Calculations with PBEsol in GPAW show at which strain along [010] under uniaxial stress the volume per atom of Rb2Pd3Se4 (Fddd) comes to 26.36 Å³, within 0.01 Å³. The calculations can be done at -0.5, 0, +0.5 and +1 % only.

The first run, at 0 %, gives 26.28 Å³. A value that is too low calls for a change of setting. Since stretching a crystal usually gives it more volume, the change went toward +0.5 %. This gave 26.32 Å³. The last two runs suggest, on a straight line, about +1.00 %. So the next run is at +1 %, the nearest setting. It gives 26.36 Å³. The result lies within the tolerance. No further runs are needed.